**Which value of the strain along [100] under uniaxial stress gives AlGaO3 (C2/m) the wanted minimum direct gap**

This section finds the strain along [100] under uniaxial stress that gives AlGaO3 (C2/m) a minimum direct gap of 3.62 eV, within 0.01 eV. All runs used PBE+D3(BJ) as implemented in CP2K. All structures were first relaxed with PBEsol. Only -1.6, -0.8, 0, +0.8 and +1.6 % are available as settings for the runs.

The run at -1.6 % gives 3.66 eV. The first run, at one end of the range of settings, gave a value above the target. All remaining settings lay on one side of it. We therefore ran 0 % next, which gave 3.58 eV. A straight line through the last two runs points to about -0.80 %. The run at -0.8 %, the nearest setting, gives 3.62 eV. This lies within the tolerance, which ends the search after three runs.

Each run from the steps above is given in the table below, in the order performed.

| strain (%) | minimum direct gap (eV) |
|---|---|
| -1.6 | 3.66 |
| 0 | 3.58 |
| -0.8 | 3.62 |